For 10 crystals of four elements, the band gap is computed one by one with PBE using CP2K 2026.2, until a value of 4.028 eV within 0.200 eV is found.

For each candidate, the formation energy from earlier calculations is given in the table below.

| candidate | structure | formation energy (eV/atom) |
|---|---|---|
| Sr2WMoO8 | I-4 | −2.649 |
| ScCuSO | Pmm2 | −1.654 |
| TaNbV2O10 | P4 | −2.557 |
| VMnB2Se6 | R-3 | −0.242 |
| ZrTiSi2O8 | P1 | −2.979 |
| LaYGa2O6 | I-42m | −2.578 |
| HfTiCoSi2 | I-4m2 | −0.554 |
| TaNb2VC2 | Cm | −0.527 |
| Ga2In5As3P4 | R3m | −0.260 |
| NbRuPb2O6 | I4/m | −1.561 |

The choice is guided by earlier results for crystals of four elements, in which the band gap is mostly smaller where the formation energy is higher. The search is begun with TaNbV2O10, for which 1.655 eV is obtained. Too low a value calls for a lower formation energy, and ZrTiSi2O8, with −2.979 eV/atom, is calculated next, yielding 4.074 eV. This is the crystal that was sought, and the search ends after two runs.